At which strain along [0001] under uniaxial stress does the volume per atom of Ga3InAsN3 (P3m1) reach 15.06 Å³, within 0.01 Å³? This is answered with PET-OMAD-S calculations in UPET. The accessible settings are limited to -1.2, 0, +1.2 and +2.4 %, and no intermediate values can be run.

Starting at 0 %, the result is 14.88 Å³. So far the result is too low, and stretching a crystal usually gives it more volume. This points to +1.2 % as the next setting, which yields 14.97 Å³. A straight line through the last two runs reaches the target at about +2.4 %. The nearest available setting is +2.4 %, which gives 15.05 Å³. That result lies within the tolerance, so the search stops here after three runs.